Finding a crystal with the wanted density of states near the Fermi level among crystals of three elements

We have 9 crystals of three elements and want the one whose density of states near the Fermi level is 0.15 states/eV per atom, give or take 0.01 states/eV per atom. Using PW91 in ABINIT, we compute the density of states near the Fermi level candidate by candidate. We start from known values. Earlier calculations give the following volumes per atom:

```
candidate,volume per atom (Å³)
MgCuBi (half-Heusler),22.17
MgCuSn (half-Heusler),20.24
MgCuSb (half-Heusler),20.30
MoSiC2 (R3m),11.72
WSiC2 (R3m),11.76
AlAgTe2 (P-3m1),25.42
LuAuSn (half-Heusler),24.56
TiWSi2 (P-6m2),15.07
TiMoSi2 (P-6m2),15.06
```

We can use a trend from earlier results. For crystals of three elements, the density of states near the Fermi level is mostly lower where the volume per atom is larger.

We begin with WSiC2, which gives 0.39 states/eV per atom. That is too high, so next we take a crystal with a larger volume per atom: MgCuSb, whose volume per atom is 20.30 Å³. It gives 0.15 states/eV per atom. This is the crystal we were looking for, found after two runs.